Question: which of 9 calcium-doped crystals has a change in volume per atom of 1.20 %, within 0.20 %? The change in volume per atom is calculated one candidate at a time with PET-OMat-S+D3(BJ) in UPET.

From earlier calculations, the distance to the site's neighbours of each candidate is known:

```
candidate  crystal structure                      defect  mean distance to neighbours (Å)
ZrO2                  P2_1/c  Ca-doped, cell of 24 atoms                             2.34
Sr2NiTeO6               I4/m  Ca-doped, cell of 30 atoms                             2.63
KSbO3                    R-3  Ca-doped, cell of 40 atoms                             2.59
Ga2O3                   C2/m  Ca-doped, cell of 30 atoms                             2.15
Bi2Se3                  R-3m  Ca-doped, cell of 35 atoms                             2.95
Sr                       fcc  Ca-doped, cell of 27 atoms                             4.15
KNiPS4              P4_2/mnm  Ca-doped, cell of 28 atoms                             3.05
LaNbO4                  C2/c  Ca-doped, cell of 24 atoms                             2.48
LaY2Sc3O9                 Cm  Ca-doped, cell of 30 atoms                             2.43
```

Earlier results for calcium-doped crystals show that those with a larger distance to the site's neighbours mostly have a smaller change in volume per atom. This guides the choice of the next candidate.

1. The first candidate is Ca-doped Ga2O3. Its change in volume per atom comes out as 3.61 %.
2. Too high. Ca-doped KSbO3, whose distance to the site's neighbours is 2.59 Å, is larger in distance to the site's neighbours and gives -1.96 %.
3. A linear estimate puts the target at a distance to the site's neighbours of about 2.34 Å. Ca-doped ZrO2 comes nearest with 2.34 Å and yields 2.90 %.
4. From the last two results on a straight line, the target lies at about 2.43 Å in distance to the site's neighbours. The run on Ca-doped LaY2Sc3O9 (2.43 Å) gives 0.57 %.

After four runs, no crystal was found. The search rule and the results point to a distance to the site's neighbours from 2.34 Å to 2.43 Å. No remaining candidate lies in that window. Closest so far: Ca-doped LaY2Sc3O9, with 0.57 %.